**Searching among films with (110) faces for a given surface energy**

There are 16 films with (110) faces to choose from. We want one whose surface energy is 1.30 J/m², within 0.09 J/m², and we calculate one candidate at a time with PET-OMat-S in UPET 0.3.1. We start from values found in earlier calculations. The following table gives the mean nearest-neighbour distance for each candidate.

| candidate | crystal structure | film | mean nearest-neighbour distance (Å) |
|---|---|---|---|
| TiCo(110) | CsCl type | 12.7 Å | 2.506 |
| Ti3Sn(110) | Fm-3m | 6.9 Å | 2.797 |
| NiSi2(110) | fluorite | 5.7 Å | 2.333 |
| Ga2Au(110) | antifluorite | 8.8 Å | 2.655 |
| CoNi3B2(110) | Fmm2 | 7.2 Å | 2.026 |
| RbKIBr(110) | P4/mmm | 3.5 Å | 3.544 |
| Al5Fe3(110) | P4/mmm | 8.3 Å | 2.467 |
| Si(110) | I4_1/amd | 6.8 Å | 2.437 |
| Al3NiRu(110) | I4mm | 4.3 Å | 2.491 |
| Zr2ZnPd(110) | P4/mmm | 9.5 Å | 2.790 |
| GdN(110) | rock salt | 7.0 Å | 2.250 |
| InN(110) | zinc blende | 3.6 Å | 2.074 |
| ScCoTe(110) | half-Heusler | 6.3 Å | 2.528 |
| ZrHfCrN3(110) | I4mm | 6.7 Å | 2.146 |
| SiN2(110) | Pa-3 | 4.7 Å | 1.576 |
| Pb5Se4S(110) | I4/mmm | 6.1 Å | 2.799 |

Earlier results for films with (110) faces show that those with a larger mean nearest-neighbour distance mostly have a lower surface energy. We use this to guide the choice. First in line is Pb5Se4S(110). The calculated surface energy is 0.10 J/m². That is too low, so next we pick a crystal with a smaller mean nearest-neighbour distance: NiSi2(110), at 2.333 Å. It gives 1.24 J/m². That is close enough to 1.30 J/m², and the search ends with this crystal.